### How the volume per atom of Li3N (P6/mmm) responds to biaxial strain in the (0001) plane

The aim is to find the biaxial strain in the (0001) plane at which the volume per atom of Li3N (P6/mmm) reaches 11.29 Å³, within 0.03 Å³. Calculations with PBE in VASP answer this. The set of possible settings was limited to -1, 0, +1 and +2 %.

At 0 %, the calculation yields 11.06 Å³.

The value obtained so far is too low. Since stretching a crystal usually gives it more volume, the search moves to +1 %. This run gives 11.27 Å³.

This is close enough to the target value of 11.29 Å³. The search therefore ends.